Matching a desired bulk modulus within a set of crystals of space group P-3m1

Among 10 crystals of space group P-3m1, one with a bulk modulus of 58.2 GPa (tolerance 8.0 GPa) is sought. Candidates are calculated one after the other with SevenNet-l3i5 in SevenNet.

Earlier calculations provide the volume per atom for every candidate, as summarised below.

```
candidate,volume per atom (Å³)
TaW2N3,10.2
TiNb5N6,10.8
Sc2GaN3,10.9
Sc2AlN3,10.5
Al2Co9Ge,11.4
La2O3,16.6
Ga3Te2S,23.9
Sc2InN3,12.0
Ge2SnS3,21.8
W2MoO9,14.4
```

For crystals of space group P-3m1, previous results indicate that the bulk modulus is mostly lower where the volume per atom is larger. This trend is used to choose candidates.

The search begins with Sc2InN3. Its calculated bulk modulus is 179.7 GPa. To bring the value down, we go to a larger volume per atom. The candidate Ge2SnS3, at 21.8 Å³, gives 58.8 GPa. The search ends with Ge2SnS3, whose result of 58.8 GPa meets the target after two runs.